This entry searches 10 crystals that contain gallium for a mean nearest-neighbour distance of 2.88 Å. A deviation of 0.04 Å is accepted. Each candidate is calculated in turn with PET-MAD-S 1.6 in UPET 0.3.1. For each candidate, the mean atomic mass is known in advance:

<table>
<tr><th>candidate</th><th>mean atomic mass (u)</th></tr>
<tr><td>Ga2InSbAsP (Pmn2_1)</td><td>80</td></tr>
<tr><td>GaN (zinc blende)</td><td>42</td></tr>
<tr><td>GaInTe3 (P6_3/mmc)</td><td>113</td></tr>
<tr><td>TiGaAgRu (I-4m2)</td><td>82</td></tr>
<tr><td>Al2Ga3BN6 (P3m1)</td><td>30</td></tr>
<tr><td>Ga3InN4 (Pm-3m)</td><td>48</td></tr>
<tr><td>AlGaTeS2 (Cc)</td><td>58</td></tr>
<tr><td>Zn2GaInNi4 (Pmmm)</td><td>69</td></tr>
<tr><td>Ga3InTe4 (I-42m)</td><td>104</td></tr>
<tr><td>AlGaCuSe4 (I-4)</td><td>68</td></tr>
</table>

Among crystals that contain gallium, a higher mean atomic mass mostly goes with a larger mean nearest-neighbour distance. This rule comes from earlier results. It is used to pick the next candidate.

First, TiGaAgRu is calculated. It gives 2.66 Å. The target is higher. Hence Ga3InTe4 is tried, whose mean atomic mass is higher at 104 u. Its value is 2.87 Å. This crystal is the one that was looked for.